Which of 10 films with (11-20) faces that contain arsenic had an electron affinity of 4.95 eV, within 0.05 eV? The electron affinity was calculated for one candidate at a time with PBE+D3(BJ) in GPAW. The calculations started from structures that had already been relaxed with PBEsol.

The table below shows the band gap for every candidate, taken from earlier calculations.

| candidate | crystal structure | film | band gap (eV) |
|---|---|---|---|
| In2SbAs(11-20) | R3m | 8.9 Å | 0.84 |
| Ga2SbAs(11-20) | R3m | 10.4 Å | 0.51 |
| GaAlAs2(11-20) | R3m | 6.0 Å | 0.23 |
| Ga3SbAsP(11-20) | P3m1 | 4.1 Å | 1.57 |
| Cd2AsCl(11-20) | R3m | 6.6 Å | 1.32 |
| Cd2AsBr(11-20) | P3m1 | 8.3 Å | 0.39 |
| Al3Sb2As(11-20) | P3m1 | 10.6 Å | 0.55 |
| AlInSbAs(11-20) | R3m | 8.6 Å | 0.90 |
| AlGa2As2P(11-20) | P3m1 | 5.9 Å | 0.31 |
| AlGa2SbAs2(11-20) | P3m1 | 8.2 Å | 0.84 |

Among films with (11-20) faces that contain arsenic, a larger band gap had mostly gone together with a smaller electron affinity in earlier results. The search made use of this. First came AlInSbAs(11-20), and its electron affinity turned out to be 4.00 eV. Too low, and the search moved to a smaller band gap, choosing GaAlAs2(11-20) (0.23 eV), which gave 4.93 eV. That was close enough to 4.95 eV, so this crystal was the one the search had been looking for. It took two runs.